Target strain normal to the plane of GaInSbP (P3m1): scan in biaxial strain in the (0001) plane

This section finds the biaxial strain in the (0001) plane giving GaInSbP (P3m1) a strain normal to the plane of −0.670 %, within 0.100 %, using MACE-MPA-0+D3(BJ) calculations in MACE 0.3.16. The permitted settings are -2.4, -1.2, +1.2 and +2.4 %. No other values can be requested.

The first run, at +2.4 %, gives −1.343 %. −1.2 % is chosen next. The value so far is too low, and a crystal that is stretched in a plane usually gets thinner across it. The run with −1.2 % gives 0.720 %. The last two runs, joined by a straight line, give an estimate of +1.2 %. At +1.2 %, the nearest setting available, the result is −0.684 %. The result matches −0.670 % within the tolerance. The search ends after three runs.

All runs, in chronological order:

```
strain (%)  normal strain (%)
2.4                    −1.343
−1.2                    0.720
1.2                    −0.684
```